At which pressure does the volume per atom of Te (P3_121) reach 31.811 Å³, within 0.100 Å³? Calculations with PBE+D3(BJ) in Quantum ESPRESSO answer this question. For this search, the permitted settings are 0, 1.5, 3 and 4.5 GPa and no others.

With the first setting, 4.5 GPa, the value is 28.993 Å³. So far the value is too low. Since pressure lowers the volume per atom, the next setting lies on the side that corrects this, and 3 GPa gives 29.738 Å³.

According to a straight line through the last two runs, about −1.2 GPa should meet the target. The run at 0 GPa, the closest setting, gives 31.765 Å³. This lies within the tolerance, and the search ends here.